Problem: which of 12 films that contain zinc has an ionisation energy of 5.6 eV, within 0.1 eV? We calculate the ionisation energy one candidate at a time, with PBEsol in GPAW. All crystal structures had been optimized with PBE before the calculations.

For each candidate, the band gap is known from earlier work. We list them here.

```
candidate,crystal structure,film,band gap (eV)
ZnCdSeS(11-20),P3m1,4.1 Å,2.5
Zn4TeSe2S(11-20),P3m1,8.2 Å,1.9
Zn3Se2S(11-20),P3m1,6.0 Å,2.1
ZnGeN2(100),Pna2_1,8.3 Å,1.1
InGaZnO4(11-20),R3m,5.0 Å,1.0
ZnWO4(001),P2/c,10.0 Å,3.0
Zn2SeS(010),Pmc2_1,6.8 Å,1.8
Zn4TeS3(10-10),–,"13 Å, Te at the surface",0.7
Zn2Cd2Hg2Te3Se3(010),–,"9 Å, Se at the surface",0.8
ZnS(10-10),wurtzite,13.3 Å,2.1
ZnHgBiBr(11-20),P3m1,4.7 Å,1.3
SrZnCdP2(0001),–,"15 Å, Zn at the surface",0.4
```

Among films that contain zinc, a larger band gap mostly goes with a higher ionisation energy. This is known from earlier results. It helps us choose the next candidate. The first candidate is ZnHgBiBr(11-20). Its ionisation energy comes out as 5.0 eV. The last result lies below the target. We pick Zn4TeSe2S(11-20), since its band gap of 1.9 eV is larger. Its result is 5.6 eV. That is close enough to 5.6 eV. This crystal is our answer.